# Which value of the strain along [100] under uniaxial stress brings W2MoSi6 (C2/m) to the wanted mean nearest-neighbour distance

The question was what strain along [100] under uniaxial stress brings the mean nearest-neighbour distance of W2MoSi6 (C2/m) to 2.5661 Å, give or take 0.0020 Å. I searched for the answer with PBEsol in VASP. The settings available to me are -1.5, -0.75, 0, +0.75 and +1.5 %, and nothing in between.

Starting at +1.5 %, I got a value of 2.6016 Å. The last result was too high, and since stretching a crystal usually moves its atoms apart, +0.75 % was the sensible next setting. That run gave 2.6009 Å. That moved toward the target, though not enough. I continued to 0 % and got 2.5920 Å. From a linear estimate based on the last two results, the target should lie near -2.18 %. I ran the closest available setting, -1.5 %, and got 2.5660 Å. Close enough to the target, so I stopped here.